The aim here is to find, among 15 crystals of two elements, one with a density of states near the Fermi level of 0.14 states/eV per atom to within 0.03 states/eV per atom. Each candidate gets its own optB88-vdW calculation in CP2K 2026.2, one after the other. All geometries come from an earlier relaxation with PBE. Here is the mean atomic mass of each candidate, which we already know:

| candidate | structure | mean atomic mass (u) |
|---|---|---|
| YB6 | Pm-3m | 22 |
| Ti5Te4 | I4/m | 83 |
| AlSn2 | I4/mmm | 88 |
| Zn5Pt3 | Pmm2 | 114 |
| PtSb2 | P-3m1 | 146 |
| NbNi3 | I4/mmm | 67 |
| NbN | NiAs type | 53 |
| Cu3Se2 | P-42_1m | 70 |
| WP2 | C2/m | 82 |
| ZrC | rock salt | 52 |
| PdSi | P2_13 | 67 |
| TaGe2 | P6_222 | 109 |
| AlIn2 | I4/mmm | 86 |
| IrRu2 | Immm | 131 |
| InAg | P3m1 | 111 |

For crystals of two elements, past results suggest that a higher density of states near the Fermi level usually comes with a higher mean atomic mass. We pick candidates with that in mind. The first candidate is Ti5Te4, and it gives 0.78 states/eV per atom. The value is too high, so we went for YB6, which has a lower mean atomic mass of 22 u. It gives 0.12 states/eV per atom. This crystal meets the target of 0.14 states/eV per atom, which completes the search.